Here the question is which of 8 crystals of space group Cmc2_1 that contain oxygen has a band gap of 1.52 eV, within 0.10 eV. To answer it, I calculate the band gap with HSE06 in the unnamed code, one crystal at a time.

The table shows the volume per atom of the candidates, taken from earlier calculations.

```
candidate  volume per atom (Å³)
YTaO4                      13.2
Zn2GaNO2                   11.8
ScTaO4                     12.7
Ti2N2O                     16.2
Ge2Sb2O                    26.2
LaTaO4                     13.7
LuTaO4                     13.1
Ge2As2O                    22.0
```

Earlier results on crystals of space group Cmc2_1 that contain oxygen link a larger volume per atom to a smaller band gap in most cases, and I rely on that when picking candidates.

First I calculate Ge2Sb2O, which gives 0.49 eV. Since the value is too low, I choose a crystal with a smaller volume per atom, namely Ge2As2O at 22.0 Å³. Its result is 1.50 eV. This candidate is the one I wanted, found after two runs.